Using r2SCAN in VASP 6.6.1, we searched for the biaxial strain in the (001) plane at which the density of TiSiN2O (P2_1) came to 2.72 g/cm³, within 0.01 g/cm³. Calculations could be done only for the settings 0, +1.5, +3 and +4.5 %, and no values between or beyond these were available.

At 0 %, the first calculation gave 2.83 g/cm³. At this point the value was too high. From physics, stretching a crystal usually lowers its density. Following this, +3 % was run next and gave 2.75 g/cm³.

A linear estimate based on the last two runs gave about +4.1 %. The run at the nearest available setting, +4.5 %, gave 2.72 g/cm³. This was close enough to 2.72 g/cm³: +4.5 % gave 2.72 g/cm³, and the search was finished after three runs.

The table below gives every run that was made, in the order in which it was done.

```
strain (%)	density (g/cm³)
0	2.83
3	2.75
4.5	2.72
```